It is to be found which of 16 crystals of space group P1 reaches a band gap of 3.391 eV to within 0.100 eV. For this, RPBE calculations in GPAW are run on one candidate at a time. Prior to these calculations, all structures were relaxed with PBEsol.

The mean atomic mass of each candidate is already known and is listed below.

| candidate | mean atomic mass (u) |
|---|---|
| ZrHf3O8 | 62.9 |
| Al3Sb5As4P4 | 69.6 |
| AlGaInSb3 | 96.1 |
| Ba2PbAs2O8 | 58.4 |
| Si2GeSnO8 | 31.3 |
| Zr3HfO8 | 48.3 |
| Mg4Hf2SiGeN8 | 41.7 |
| TaNbN | 96.0 |
| BaPb2As2O8 | 63.8 |
| ScInSiGeO7 | 33.9 |
| SiGe2SnO8 | 35.0 |
| ScInSiSnO7 | 38.1 |
| Mg4SiGeSn2N8 | 34.2 |
| Ta4Nb2CN2 | 105.5 |
| ScAlGa4In2Se12 | 76.4 |
| Si2As3PO14 | 26.8 |

In choosing candidates, use is made of earlier results for crystals of space group P1, in which a smaller band gap was mostly found where the mean atomic mass was higher.

1. A first calculation was made for Ta4Nb2CN2, giving 0.000 eV.
2. To bring the result up, a candidate with a lower mean atomic mass is needed. The next calculation is for Zr3HfO8, with a mean atomic mass of 48.3 u, and gives 3.575 eV.
3. From a straight line through the last two points, the target is expected at a mean atomic mass of about 51.2 u. The run was made for Ba2PbAs2O8, whose mean atomic mass of 58.4 u is closest, giving 3.640 eV.
4. Contrary to the rule of thumb, Ba2PbAs2O8 gave a value further from the target, which shows that the mean atomic mass does not decide the matter alone. The search was then continued. Since the result was too high, ZrHf3O8 was chosen next for its higher mean atomic mass of 62.9 u. A value of 3.794 eV was obtained.
5. With ZrHf3O8, the result moved in the wrong direction, contrary to the rule of thumb. The mean atomic mass alone is evidently not decisive, and the search was carried on. Since the result was too high, Al3Sb5As4P4 was chosen next for its higher mean atomic mass of 69.6 u. A value of 0.159 eV was obtained.
6. A straight line through the last two results puts the target at a mean atomic mass of about 63.6 u. Of the remaining candidates, BaPb2As2O8 comes nearest (63.8 u), and it gave 3.345 eV.

The target of 3.391 eV is met by this crystal, so the search is ended here.